Adjustment of pressure to reach a specified lattice parameter a for BN (wurtzite)

For BN (wurtzite), the pressure yielding a lattice parameter a of 2.532 Å to within 0.001 Å is sought. PET-MAD-S 1.6 calculations with UPET are used for this purpose. The accessible settings were limited to 0, 2, 4 and 8 GPa, and no intermediate values were considered.

A value of 2.542 Å results from the initial calculation at 0 GPa. Because pressure usually shortens the lattice parameters and the current value was too high, 2 GPa was chosen for the next run, giving 2.537 Å. A linear estimate from the last two runs places the target near 4.0 GPa, so the closest available setting, 4 GPa, is used next and yields 2.533 Å. The target of 2.532 Å is thus met within the tolerance, and no further runs were required.